Which strain along [0001] under uniaxial stress gives IrRu4 (P-3m1) a mean nearest-neighbour distance of 2.6465 Å? The tolerance is 0.0010 Å. Runs with PBE in VASP settle this. Only the settings -1.5, -1, -0.5 and 0 % are available for runs.

The first run, at 0 %, gives 2.6580 Å.
It is known that stretching a crystal usually moves its atoms apart. The value reached so far is too high. The next run therefore uses −0.5 %. Its result is 2.6508 Å.
A straight line through the two latest points reaches the target at roughly −0.80 %. The setting −1 % comes closest. The run there gives 2.6435 Å.
The results for −1 % and −0.5 % straddle 2.6465 Å. The two settings are neighbours, so no setting lies between them. Neither result is close enough. The closest setting is −1 %, with a value of 2.6435 Å. The target would be reached at about −0.79 % on a straight line.